For Zr4HfNbN6 (Cm), we search for the biaxial strain in the (001) plane that gives a density of 8.485 g/cm³, with a tolerance of 0.040 g/cm³. The calculations use PBEsol in Quantum ESPRESSO 7.5. Calculations are limited to this set: -3, -1.5, 0, +1.5 and +3 %.

The first run, at 0 %, gives 8.676 g/cm³. It helps to remember that stretching a crystal usually lowers its density. Our value is too high, so +3 % is the next setting on the right side, and it gives 8.305 g/cm³.

A linear estimate from the last two runs points to about +1.5 %. We take +1.5 %, the closest available setting, and get 8.488 g/cm³. This value is close enough to the target, and we stop after three runs.